The task is to find the pressure at which ScPb2SbO6 (P4/mmm) has a lattice parameter a of 5.701 Å, within 0.004 Å. I use CHGNet 0.3.0 in the chgnet package for the calculations. Keep in mind that the calculations cover just 0, 2, 4, 6 and 8 GPa. Values in between were not computed.

I begin with 0 GPa, which yields 5.786 Å. The value so far is too high. Since pressure usually shortens the lattice parameters, I know which side to search on, and I try 4 GPa next. It gives 5.742 Å. According to a linear estimate from the last two runs, about 7.7 GPa should hit the target. The nearest available choice is 8 GPa. It yields 5.698 Å. This meets the target of 5.701 Å within the tolerance, and the search stops.